Among 14 crystals of space group P4/mmm, we search for one with a formation energy of -0.98 eV/atom, within 0.10 eV/atom. Candidates are calculated one at a time with LDA in VASP 6.6.1. The mean nearest-neighbour distance of each candidate is known from earlier calculations:

\begin{tabular}{lr}
\hline
candidate & mean nearest-neighbour distance (Å) \\
\hline
RbNaPb2Br6 & 3.12 \\
BaCaZr2O6 & 2.21 \\
NbPtSi2 & 2.65 \\
Ca2TaSnO6 & 2.15 \\
Al3Ni2Rh & 2.48 \\
NbAl5Rh4 & 2.58 \\
BaCaTi2O6 & 2.08 \\
BaCaHf2O6 & 2.19 \\
Al5AgWMo & 2.70 \\
SrZr2PbO6 & 2.22 \\
Pd4SiGe & 2.44 \\
Nb2VMoSi8 & 2.58 \\
LuYN2 & 2.37 \\
Ba2ZrHfO6 & 2.24 \\
\hline
\end{tabular}

The choice is guided by earlier results for crystals of space group P4/mmm: where the mean nearest-neighbour distance is larger, the formation energy is mostly higher as well.

1. We start with BaCaHf2O6, which gives -3.72 eV/atom.
2. To raise the result, Al5AgWMo is chosen for its larger mean nearest-neighbour distance of 2.70 Å. It gives -0.10 eV/atom.
3. To lower the result, NbAl5Rh4 is chosen for its smaller mean nearest-neighbour distance of 2.58 Å. It gives -0.94 eV/atom.

This lies within tolerance, so this crystal is the one sought.